# Adjusting the biaxial strain in the (0001) plane to set the density of AlN (wurtzite)

For AlN (wurtzite), the aim was to find the biaxial strain in the (0001) plane at which the density came to 3.350 g/cm³, to within 0.009 g/cm³. This was done by calculations with PBEsol, using Quantum ESPRESSO. Calculations could be performed at -2, -1, 0, +1 and +2 %, and at these settings alone.

Starting at +1 %, the calculation gave 3.211 g/cm³. So far the result had been too low. It is known that stretching a crystal usually lowers its density. The search therefore moved to -1 %, and this gave 3.303 g/cm³. A straight line through the two most recent runs met the target at roughly -2.0 %. Since -2 % was the nearest available setting, it was taken next. It gave 3.352 g/cm³. This lay within the tolerance of the target, and the search ended there after three runs.

The entries in the table below follow the sequence in which the calculations were performed.

| strain (%) | density (g/cm³) |
|---|---|
| 1 | 3.211 |
| -1 | 3.303 |
| -2 | 3.352 |